The question is at which pressure the mean nearest-neighbour distance of TaNb3C4 (C2/m) comes to 2.2080 Å, within 0.0005 Å. It was answered by calculations with PBEsol using VASP. Calculations can be performed only at the following settings: 0, 1.5, 3 and 4.5 GPa.

At 0 GPa, the first calculation yielded 2.2180 Å. Because pressure usually brings the atoms closer together, a value that is too high indicates on which side the next setting should lie. Accordingly, 1.5 GPa was tried, with a result of 2.2148 Å. A straight line through the last two runs reaches the target at about 4.7 GPa. The nearest available setting, 4.5 GPa, gave 2.2082 Å. As this falls within the tolerance, no further settings were examined.